Search over biaxial strain in the (001) plane for a prescribed volume per atom of Ti3VO8 (Cmmm)

The question is at which biaxial strain in the (001) plane the volume per atom of Ti3VO8 (Cmmm) equals 10.79 Å³, to within 0.03 Å³. It is answered by MACE-MPA-0 calculations carried out in MACE. Runs are available only at the following settings: -1.2, 0, +1.2 and +2.4 %.

The initial calculation at 0 % yields 10.64 Å³.

The current result is too low. It is known that stretching a crystal usually gives it more volume. Accordingly, +1.2 % is chosen next. Result: 10.80 Å³.

This is within the tolerance, and the search ends.

Interpolation between the runs gives exactly 10.79 Å³ at about +1.12 %.